The task is to find, among 16 films with (110) faces, a crystal with an ionisation energy of 4.92 eV, within 0.10 eV. Each candidate is calculated in turn with HSE06 in VASP 6.6.1. The geometries used here come from an earlier relaxation with PBEsol. The table below lists the band gap for every candidate, taken from earlier calculations.

```
candidate        crystal structure                     film  band gap (eV)
InSb(110)              zinc blende                   13.9 Å           1.21
Cs2PtBr6(110)                    –   8 Å, Br at the surface           2.76
PbTe(110)                rock salt                    9.2 Å           1.35
AgCl(110)                rock salt                    3.8 Å           3.22
BP(110)                zinc blende                   14.4 Å           1.13
Ta2O5(110)                    Cmmm                   11.1 Å           3.85
CdTe(110)              zinc blende                    9.3 Å           2.27
Na2Mg2SbAs(110)               Pmma                    6.7 Å           1.18
Hg2SeS(110)                      –    9 Å, S at the surface           1.31
ScInN2(110)                 P4/mmm                    9.1 Å           0.96
TiSnS4(110)                      –    8 Å, S at the surface           1.40
AlAs(110)              zinc blende                   18.1 Å           1.62
In3SbAs2(110)                    –  13 Å, Sb at the surface           0.97
TlCuSe2(110)                 I-42d                    8.3 Å           0.76
InN(110)               zinc blende                    7.1 Å           1.38
NaLiCl2(110)                P4/mmm                   10.7 Å           6.59
```

For films with (110) faces, earlier results suggest a simple guide: a larger band gap usually comes with a higher ionisation energy.

First up is PbTe(110). Its ionisation energy is 5.05 eV.

Too high. We move to Na2Mg2SbAs(110), whose band gap is smaller at 1.18 eV, and get 4.61 eV.

With the result below the target, the next choice is Hg2SeS(110), which has a larger band gap of 1.31 eV. Its result is 5.99 eV.

Since the result is above the target, we pick a crystal with a smaller band gap, namely InSb(110) (1.21 eV). It gives 4.88 eV.

That lies close enough to 4.92 eV, so this is the crystal the search was meant to find.